The target was a density of 5.573 g/cm³, with a tolerance of 0.060 g/cm³, and the candidates were 12 crystals of space group C2 that contain selenium. Each run used MACE-MPA-0+D3(BJ) in MACE and covered a single candidate. The known mean atomic mass of each candidate is given below.

```
candidate      mean atomic mass (u)
AlGaCu2Se2S2                     56
AgSbP2Se6                        77
CuSbP2Se6                        72
Al2Au2SeS3                       78
La4SeSO12                        48
AuSbP2Se6                        85
NaSbP2Se6                        68
AlGaCu2Te2Se2                    80
AlGaP2Se8                        66
Al2Ag2SeS3                       56
In2CdSe2S2                       81
Na2Al2SeS3                       34
```

For crystals of space group C2 that contain selenium, earlier results indicated that a higher mean atomic mass mostly went with a higher density. We used this to choose among the candidates.

For the first candidate, AlGaP2Se8, the calculation gave 4.305 g/cm³. Since the value was below the target, the search moved to a higher mean atomic mass with AuSbP2Se6, at 85 u, which gave 5.538 g/cm³. The value was close enough to 5.573 g/cm³, and the search stopped with this crystal.